Finding the biaxial strain in the (001) plane at which WMoS4 (Pm) reaches a chosen electronic permittivity

For WMoS4 (Pm), the question is what biaxial strain in the (001) plane gives an electronic permittivity of 12.718, within 0.030. Runs at different settings were calculated in VASP 6.6.1 with PBE+D3(BJ). It should be kept in mind that runs are possible only at 0, +0.75, +1.5 and +2.25 %.

A first run is made at 0 %, and it gives 12.395. Since the first result was too low and it came from the setting at the very end of the range, the search had to move in the only direction left. This led to +0.75 %, which gave 12.534.

Drawing a straight line through the last two results puts the target at about +1.74 %. The closest available setting is +1.5 %, and there the value is 12.702. This is within the tolerance of the target, so the search ends here.